A search among crystals of three elements for a given electronic permittivity: progress report

Using PBE+D3(BJ) in VASP 6.6.1, we calculate the electronic permittivity of 12 crystals of three elements one at a time until we find one at 2.4, within 0.2.

We start from the band gap of each candidate, which earlier calculations provide:

<table>
<tr><th>candidate</th><th>band gap (eV)</th></tr>
<tr><td>ScAlO3 (R3m)</td><td>2.8</td></tr>
<tr><td>Mg2IBr3 (P3m1)</td><td>3.0</td></tr>
<tr><td>ScAlO3 (P3m1)</td><td>3.6</td></tr>
<tr><td>RbZnF3 (cubic perovskite)</td><td>3.7</td></tr>
<tr><td>BiClO (P4/nmm)</td><td>2.7</td></tr>
<tr><td>AlOF (Pmmn)</td><td>5.6</td></tr>
<tr><td>WMoS4 (P-6m2)</td><td>0.8</td></tr>
<tr><td>Cu2WS4 (P-42m)</td><td>1.2</td></tr>
<tr><td>SbAsI6 (R3)</td><td>1.9</td></tr>
<tr><td>MgZnI4 (P2/m)</td><td>2.0</td></tr>
<tr><td>CdGeCl6 (R3)</td><td>2.5</td></tr>
<tr><td>KNbCl6 (F-43m)</td><td>2.1</td></tr>
</table>

Within crystals of three elements, earlier results link a larger band gap to a lower electronic permittivity in most cases. This relation shapes the choice of candidates.

A first run for Cu2WS4 yields 6.4. The result is above the target, which points to a crystal with a larger band gap. Next is Mg2IBr3 (3.0 eV), giving 3.7. A linear estimate from the two most recent results gives a band gap of about 3.9 eV. The nearest remaining crystal is RbZnF3, with 3.7 eV, and it gives 2.5. This crystal meets the target within the tolerance, so no further candidates were needed after three runs.